### Density as a selection criterion for crystals that contain aluminium

A density of 8.0 g/cm³, within 0.1 g/cm³, is the target of this search among 10 crystals that contain aluminium. For each candidate, the density is obtained from a separate GFN1-xTB calculation in tblite. The candidates are listed below together with their mean atomic mass, which is known beforehand.

```
candidate,structure,mean atomic mass (u)
AlGaIn2P4,I-4,56.3
Al2AsP,Pm,40.0
Nb15Al,Pm-3m,88.8
AlGa4InAs6,P3m1,72.5
AlGa8InAs10,P-4,72.4
AlGaIn4P6,P3m1,61.8
Al3GaInAs5,Cm,64.0
AlGaB10As2N10,P1,20.6
AlGa2As2P,Pm,57.9
AlGaIn2As4,R3m,78.3
```

Earlier results for crystals that contain aluminium show that those with a higher mean atomic mass mostly have a higher density. This is used to guide the choice of candidates. The search starts with AlGa2As2P, which gives 4.2 g/cm³. The last result falls short of the target. A candidate with a higher mean atomic mass is therefore calculated: AlGaIn2As4 (78.3 u), which yields 5.3 g/cm³. This result is below the target, so a crystal with a higher mean atomic mass is taken next: Nb15Al, whose mean atomic mass is 88.8 u. It gives 8.0 g/cm³. The target is thereby met within the tolerance, and this crystal is taken as the one looked for.